This search looks among 10 crystals that contain nitrogen for one with a minimum direct gap of 4.951 eV, within 0.100 eV. Candidates are calculated one by one with MS2 in GPAW 26.7.0. These calculations start from structures relaxed with a different method, PBE. The following table lists the candidates with their mean atomic mass, known beforehand.

\begin{tabular}{lrr}
\hline
candidate & structure & mean atomic mass (u) \\
\hline
InAlN2 & R3m & 42.45 \\
GaN & zinc blende & 41.87 \\
Sc2AlBN4 & Cm & 22.97 \\
Li6Br3N & I4/m & 29.54 \\
AlGa2N3 & R3 & 34.74 \\
Si3N4 & P6\_3/m & 20.04 \\
AlN & zinc blende & 20.49 \\
B2PN & R3m & 16.65 \\
BN & wurtzite & 12.41 \\
AlGa2BN4 & Cm & 29.16 \\
\hline
\end{tabular}

Among crystals that contain nitrogen, a higher mean atomic mass mostly goes with a smaller minimum direct gap. This follows from earlier results and guides the search.

1. The first candidate is InAlN2. Its minimum direct gap comes out at 0.803 eV.
2. This is too low, so the next candidate has a lower mean atomic mass: Sc2AlBN4, with 22.97 u. It gives 2.680 eV.
3. Too low. A crystal with a lower mean atomic mass is next. BN has 12.41 u and gives 8.951 eV.
4. A straight line through the last two results puts the target at a mean atomic mass of about 19.15 u. Of the candidates left, Si3N4 comes nearest, with 20.04 u. It gives 4.916 eV.

This crystal meets the target. The search took four runs.